For VRuO4 (P2_1/c), we seek the biaxial strain in the (001) plane at which the volume per atom comes to 8.913 Å³ within 0.020 Å³, using PBEsol calculations in SIESTA. Calculations are available only at -2, -1, 0, +1 and +2 %, so the answer must be chosen from these settings.

Starting at 0 % gives 9.094 Å³. Because stretching a crystal usually gives it more volume, a value that is too high calls for a move to -1 %. That setting gives 8.997 Å³. A linear estimate from the last two results puts the target at about -1.9 %, so the run is made at -2 %, the closest setting available, and gives 8.904 Å³. With this result inside the tolerance, the search stops.